The band gap of Zr2Se3S (single layer) should reach 0.210 eV within 0.040 eV. The biaxial strain in its plane is varied to find the point. Method: PBE, program: GPAW 26.7.0. The crystal structures were relaxed beforehand with PBEsol. Calculations can be done for -3, -1.5, 0, +1.5 and +3 % and for no other settings.

The search starts at 0 %, which gives 0.435 eV. Above target. With one point the trend is unknown, so −3 % is tried next. Result: 0.000 eV. Drawing a straight line through the two latest runs points to about −1.6 %. So the next run is at −1.5 %, which gives 0.231 eV. The value is within the tolerance. The target was 0.210 eV. Runs made: three runs.

Below is the full list of runs, kept in the order they were made.

\begin{tabular}{lr}
\hline
strain (\%) & band gap (eV) \\
\hline
0 & 0.435 \\
-3 & 0.000 \\
-1.5 & 0.231 \\
\hline
\end{tabular}